### On the biaxial strain in the (001) plane required for a prescribed volume per atom of NiCu4Ag2Pt (P4/mmm)

This study seeks the biaxial strain in the (001) plane that brings the volume per atom of NiCu4Ag2Pt (P4/mmm) to 12.88 Å³, within 0.01 Å³, by means of PBEsol calculations with the unnamed code. The set of settings at which runs were possible comprises -2.4, -1.2, 0, +1.2 and +2.4 % and no others.

At 0 %, the first result is 12.98 Å³.

The value obtained so far is too high. Since stretching a crystal usually gives it more volume, the next run used -2.4 %, which gave 12.88 Å³. This value lies within the tolerance, and the search therefore ends after two runs.